The question addressed is at which strain along [1-100] under uniaxial stress the uniaxial stress of Co3Si (P6_3/mmc) comes to -12.938 GPa, within 1.000 GPa. It is answered with PBEsol calculations in the unnamed code. Only the settings -3, -1.5, +1.5 and +3 % are available for runs.

The initial calculation is performed at -1.5 % and yields -5.958 GPa. The value obtained so far is too high. Since more stretching needs more tensile stress, -3 % was run next, and -12.275 GPa was obtained. The tolerance is met, and the search is concluded after two runs.